This part of the data set looks for a crystal among 11 crystals that contain zinc whose basal-plane lattice thermal conductivity at 300 K is 18.8 W/(m K), to within 0.4 W/(m K). Candidates are calculated one after the other with PBEsol in VASP 6.6.1. Earlier calculations give the transverse speed of sound of each candidate, and these values are listed in the following table.

| candidate | structure | transverse speed of sound (km/s) |
|---|---|---|
| ZnCdSe2 | P-4m2 | 1.9 |
| SrZn2P2 | P-3m1 | 3.1 |
| MgZnTe2 | P3m1 | 1.8 |
| ZnGeN2 | I-42d | 4.0 |
| MgZn2Te2Se | I-4m2 | 2.0 |
| ZnCu2GeTe4 | I-42m | 2.0 |
| Zn3CdO4 | P-4m2 | 2.2 |
| ZnSnSb2 | I-42d | 2.0 |
| MgZn3Se4 | P3m1 | 2.2 |
| K4ZnP2 | R-3m | 2.1 |
| MgZnS2 | P-4m2 | 2.8 |

In earlier results for crystals that contain zinc, a higher basal-plane lattice thermal conductivity at 300 K mostly appears together with a higher transverse speed of sound, and the search used this relation to decide which candidates to calculate.

A first calculation, for ZnCdSe2, returns 7.4 W/(m K). To bring the value up, the search turns to Zn3CdO4, which has a higher transverse speed of sound of 2.2 km/s. Its result is 18.6 W/(m K). This crystal is the one that was looked for, and the search stopped here.